The band gap across crystals with the wurtzite structure: looking for a given value

This section searches 10 crystals with the wurtzite structure for one with a band gap of 4.7 eV. A deviation of 0.3 eV is allowed. Each candidate is calculated separately with HSE06@PBE in GPAW. These calculations start from structures that had already been relaxed with PBEsol.

The table below shows the known mean atomic mass of each candidate.

```json
[
  {"candidate": "ZnSe", "mean atomic mass (u)": 72},
  {"candidate": "LiBr", "mean atomic mass (u)": 43},
  {"candidate": "AgCl", "mean atomic mass (u)": 72},
  {"candidate": "SiGe", "mean atomic mass (u)": 50},
  {"candidate": "GaSb", "mean atomic mass (u)": 96},
  {"candidate": "CdS", "mean atomic mass (u)": 72},
  {"candidate": "LiCl", "mean atomic mass (u)": 21},
  {"candidate": "LiI", "mean atomic mass (u)": 67},
  {"candidate": "LiF", "mean atomic mass (u)": 13},
  {"candidate": "MgS", "mean atomic mass (u)": 28}
]
```

The choice of candidate follows earlier results. For crystals with the wurtzite structure, the band gap mostly falls as the mean atomic mass rises.

The search begins with CdS. Its band gap is 2.1 eV. Since the value is too low, the search moves to a lower mean atomic mass. The next candidate is SiGe, with 50 u. It gives 1.0 eV. The result for SiGe is further from the target than before. The rule of thumb predicted the opposite. So the mean atomic mass does not explain everything. The search continues from here. Since the value is too low, the search moves to a lower mean atomic mass. The next candidate is LiCl, with 21 u. It gives 7.3 eV. A linear estimate from the last two results gives a mean atomic mass of about 33 u. The closest remaining candidate is MgS, at 28 u. Its result is 4.5 eV. The result lies within the tolerance. This crystal is the answer, found after four runs.